We search for the share of Co replaced by Ni that brings the lattice parameter c of YCo5 (P6/mmm) to 3.946 Å ± 0.001 Å, using MACE-MPA-0 in MACE 0.3.16. Runs are restricted to 0, 3.33, 6.67 and 10 %, with no intermediate settings possible.

The search begins at 3.33 %, with a result of 3.942 Å.

With the value too low and only one point so far, the next calculation is placed at 6.67 %, which yields 3.949 Å.

Neither 3.33 % nor 6.67 % gives a result within the tolerance, although the target of 3.946 Å lies between them and no setting exists in between. The best is 6.67 %, with 3.949 Å. A straight line through both results meets the target at roughly 5.2 %.